Calculations with PBEsol in VASP serve to find the biaxial strain in the (100) plane that brings the strain normal to the plane of EuZnSi (Immm) to −0.8 %, to within 0.1 %. Calculations are available only at -1.6, -0.8, +0.8 and +1.6 %, so the answer must be chosen from these settings.

The first run, at +0.8 %, gives −0.4 %.

Because a crystal that is stretched in a plane usually gets thinner across it, a value that is too high calls for a move to +1.6 %. That setting gives −0.8 %.

The result is within the tolerance, which ends the search after two runs.